**Setting the uniaxial stress of TaNbP2 (Imm2) through adjustment of the strain along [010] under uniaxial stress**

The aim is to find the strain along [010] under uniaxial stress at which the uniaxial stress of TaNbP2 (Imm2) reaches -2.267 GPa, to within 0.300 GPa. This is answered with PBEsol calculations in VASP. Runs may be carried out at -1, -0.5, +0.5 and +1 %, and at no other settings.

Run one is made at -0.5 % and gives -1.383 GPa.

It is known that more stretching needs more tensile stress. With the present value too high, the search therefore moves to -1 %, which returns -2.823 GPa.

Between the adjacent settings -1 % and -0.5 % the result crosses -2.267 GPa, but neither result is within tolerance, so no available setting qualifies. The closest is -1 % (-2.823 GPa). Interpolating linearly between them gives an estimate of about -0.81 %.